We want the thickness of a film with (100) faces at which Fe2As (P4/nmm) has a net spin moment per atom of 1.41 μB, within 0.01 μB. The calculations for this are done with WC in GPAW 26.7.0. Before these calculations, the crystal structures had been relaxed with a different method, PBEsol. One practical point before we go on: calculations can be done only at 3.6, 5.4, 7.1 and 8.9 Å.

The first run, at 3.6 Å, gives 1.51 μB. Here is what we know so far: the first run used the end of the range, and its value is too high. The remaining settings all lie on one side of it. Trying 5.4 Å next, we get 1.49 μB. The last step went the right way but not far enough, so we go further, to 7.1 Å. This gives 1.41 μB. So the answer is 7.1 Å, where the value is 1.41 μB. That took three runs in all.

The table below lists every run described above, in the order in which it was made.

```
thickness (Å)	net moment per atom (μB)
3.6	1.51
5.4	1.49
7.1	1.41
```